The goal is a Grüneisen parameter of 1.827 for BaO (rock salt), within 0.040. We look for the pressure that gives it. The runs use PET-OMAD-S in UPET 0.3.1. There are runs at 0, 1.5, 3 and 6 GPa. Those are the only settings we can use.

At 0 GPa, the first run gives 2.071. With the extreme setting yielding an excessive value in the first run, the remaining candidates all lie on a single side. The subsequent calculation at 1.5 GPa returns 1.831. That is close enough to the target. The search took two runs.